Tuning the in-plane stress of Zn2Be (Amm2) through the biaxial strain in the (100) plane

Question: at which biaxial strain in the (100) plane does the in-plane stress of Zn2Be (Amm2) reach 0.641 GPa, within 0.100 GPa? Calculations with MACE-MPA-0 in MACE answer it. Calculations can be done at -1, -0.5, +0.5 and +1 % and at no other settings.

First run at −0.5 %: −0.662 GPa.
The current result is too low. This points to +1 %, because more stretching needs more tensile stress, and the run at +1 % gives 1.170 GPa.
A straight line through the last two runs reaches the target at about +0.57 %. The nearest available setting, +0.5 %, gives 0.602 GPa.
With this result inside the tolerance, the search is complete.